Task: find which of 16 crystals of two elements has a volume per atom of 11.628 Å³, within 0.200 Å³. The volume per atom is calculated for one candidate at a time with EAM in LAMMPS. The mean atomic mass is already known for all candidates and is listed as follows.

| candidate | mean atomic mass (u) |
|---|---|
| CuAu2 (C2/c) | 152.5 |
| CoAg2 (CdI2 type) | 91.6 |
| NiCu4 (R-3m) | 62.6 |
| CuPt3 (Cmmm) | 162.2 |
| Ta2W (I4/mmm) | 181.9 |
| FeCo (Fd-3m) | 57.4 |
| FeCo2 (P-6m2) | 57.9 |
| CuPt2 (I4/mcm) | 151.2 |
| Al3Pb (Cu3Au type) | 72.0 |
| ZrNi3 (Cu3Au type) | 66.8 |
| TaW3 (Pm-3n) | 183.1 |
| FeNi3 (Pmmm) | 58.0 |
| FeNi (P4mm) | 57.3 |
| AgPd (Pmmn) | 107.1 |
| TiW4 (R-3m) | 156.6 |
| Ag3Au (P-3m1) | 130.1 |

Earlier results for crystals of two elements show that those with a higher mean atomic mass mostly have a larger volume per atom. This guides the choice of candidates.

FeNi is calculated first and gives 11.306 Å³. Too low. Moving to a higher mean atomic mass, ZrNi3 (66.8 u) is calculated and yields 12.818 Å³. Fitting a straight line to the last two results gives a mean atomic mass near 59.3 u. FeNi3, with 58.0 u, is closest among those left and returns 11.071 Å³. A straight line through the two latest points meets the target near a mean atomic mass of 60.8 u, so NiCu4 (62.6 u) is chosen. Result: 11.683 Å³. That matches the target of 11.628 Å³, so this crystal is the one sought. The search is complete after four runs.